The question is which of 9 crystals with the zinc-blende structure has a band gap equal to 5.34 eV to within 0.10 eV. Candidates are calculated one after another with PBE0, using VASP. The crystal structures were relaxed beforehand with PBEsol.

The following table gives the mean atomic mass of every candidate, which is available in advance.

```
candidate,mean atomic mass (u)
AlAs,50.95
AlP,28.98
AlN,20.49
LiBr,43.42
AlSb,74.37
AgI,117.39
MgO,20.15
InP,72.90
MgS,28.18
```

In earlier results for crystals with the zinc-blende structure, crystals with a higher mean atomic mass mostly had a smaller band gap, and this is used to direct the search. The search begins with AlAs, which gives 2.79 eV. The value is too low. MgO, with its lower mean atomic mass of 20.15 u, is calculated next and yields 5.92 eV. Assuming a linear relation between the last two points gives 25.86 u. The remaining candidate closest to this in mean atomic mass is MgS (28.18 u). Its value is 5.24 eV. This is the crystal that was looked for. No further candidates are examined.